This section determines the biaxial strain in its plane at which GeSnSe4 (single layer) attains an electron affinity of 5.72 eV, within 0.01 eV, using PBE calculations carried out in GPAW. Calculations are available at 0, +0.8, +1.6 and +3.2 % and at no other settings.

We begin at +0.8 %, where the calculation yields 5.59 eV. This is too low. Since a single run does not show in which direction to move, a second run is made at +1.6 %. It gives 5.63 eV. Drawing a straight line through the two latest points, one expects the target at roughly +3.40 %. At +3.2 %, the nearest setting available, the calculation gives 5.72 eV. Since this falls within the tolerance, the search is complete.